The aim here is to find the biaxial strain in the (010) plane at which ReMoTe2S2 (Imm2) has a mean nearest-neighbour distance of 2.501 Å to within 0.001 Å. We address this with r2SCAN in VASP 6.6.1. Runs are available at -1, 0, +1 and +2 % and at no other settings.

A first run at 0 % returns 2.493 Å. The value so far is too low. Since stretching a crystal usually moves its atoms apart, the next run moved to +1 %, which gave 2.499 Å. The last step went the right way but not far enough, so we continued to +2 %. This gives 2.504 Å. The target of 2.501 Å is bracketed by the results for +1 % and +2 %, adjacent settings, but both miss the tolerance. The best available choice is +1 %, giving 2.499 Å. Drawing a straight line between the two results, the target would be reached at about +1.4 %.